## Search among crystals of space group F-43m for a given maximum zone-centre phonon frequency without LO shift

Aim: find which of 13 crystals of space group F-43m has a maximum zone-centre phonon frequency without LO shift of 191 cm⁻¹, within 30 cm⁻¹. The maximum zone-centre phonon frequency without LO shift is calculated with PBE in Quantum ESPRESSO 7.5, one candidate at a time. The candidates, with their known mean atomic mass:

| candidate | mean atomic mass (u) |
|---|---|
| CsRbSnI6 | 122.1 |
| ScZnAlPd | 60.9 |
| BaSnSO6 | 42.7 |
| Ni2AgSn | 86.0 |
| KNaNbSbO6 | 37.3 |
| HfMoPbO6 | 64.2 |
| CsClO4 | 38.7 |
| SrLaTaZnO6 | 56.9 |
| RbIO4 | 46.1 |
| BaHfMoO6 | 56.4 |
| HfSiO4 | 45.1 |
| CsRbSnBr6 | 90.7 |
| CsRbSnCl6 | 61.1 |

Earlier data on crystals of space group F-43m: mean atomic mass and maximum zone-centre phonon frequency without LO shift mostly move in opposite directions. So a higher mean atomic mass points to a lower maximum zone-centre phonon frequency without LO shift. This guides the selection. The search starts with HfSiO4. Result: 1050 cm⁻¹. The result is too high. Next is a crystal with a higher mean atomic mass: CsRbSnBr6, with 90.7 u. It gives 196 cm⁻¹. This is the crystal we were looking for. No further candidate is needed.